Finding the pressure that gives HgSe (zinc blende) a chosen volume per atom

For HgSe (zinc blende), we look for the pressure at which the volume per atom equals 28.52 Å³ within 0.05 Å³. Each run uses PBEsol in ABINIT 10.8.3. The setting must come from the list 0, 0.5, 1 and 2 GPa, as these are the only values at which a run is possible.

A first calculation at 0 GPa returns 28.80 Å³.

The value so far is too high. Since pressure lowers the volume per atom, the next run moves to 0.5 GPa, which gives 28.53 Å³. This lies within the tolerance, and the search ends after two runs.